## A target band gap among crystals of four elements

The task is to find which of 9 crystals of four elements has a band gap of 3.828 eV, within 0.100 eV. The band gap is calculated for one candidate at a time, with LAK in VASP. Before these calculations, the structures were relaxed with PBE, which is not the method used for the values themselves. The following list gives the known mean atomic mass for all candidates.

```
candidate,structure,mean atomic mass (u)
CaCuTeO,Pmmm,61.81
Ti2Ge3SnO9,P4/mmm,38.42
SiGeSn2O8,Pmmm,38.84
Ca4SbPI2,C2/m,70.86
CoNiW2Si8,P2/m,59.17
NiPtSiGe,Pmc2_1,88.62
ScTa2AlO8,Imm2,46.82
AlGa2In3N6,P3m1,49.58
La2YAl3O9,Cmmm,39.44
```

For crystals of four elements, earlier results indicate that the mean atomic mass and the band gap mostly move in opposite directions, with a higher mean atomic mass going with a smaller band gap. We let this guide the search.

Beginning with ScTa2AlO8, we find a band gap of 3.426 eV. The value is too low. A lower mean atomic mass should help, so we take La2YAl3O9, whose mean atomic mass is 39.44 u, and obtain 3.876 eV. This is the crystal we were looking for, so the search ends here after two runs.